We want to find the strain along [001] under uniaxial stress at which Ba3ZrTi2O9 (Pmm2) has a density of 6.10 g/cm³, give or take 0.01 g/cm³. The runs use PBEsol in VASP. You can choose from -1, 0, +1 and +2 %. Other settings cannot be run.

Our first setting is 0 %, which gives 6.13 g/cm³.

The current result is too high. It is known that stretching a crystal usually lowers its density, so the search continues with +2 %. This gives 6.06 g/cm³.

A linear estimate from the last two runs suggests +0.9 %. The nearest setting on offer is +1 %, and it gives 6.10 g/cm³.

This is within the tolerance of the target, so the search stops here.